Which share of N replaced by C gives ZrN (rock salt) a volume per atom of 12.14 Å³, within 0.05 Å³? Runs with PBE in VASP 6.6.1 are used to find it. Runs are available only at 0, 25, 50, 75 and 100 %.

The first run, at 75 %, gives 12.83 Å³. The value is above the target. The direction is not yet known. A second run at 25 % gives 12.36 Å³.

A linear estimate from the last two runs puts the target near 2 %. The closest setting is 0 %, which gives 12.14 Å³. No further runs are needed. The tolerance is met.

Below is a table of all runs from this description, listed in order of execution.

| share replaced (%) | volume per atom (Å³) |
|---|---|
| 75 | 12.83 |
| 25 | 12.36 |
| 0 | 12.14 |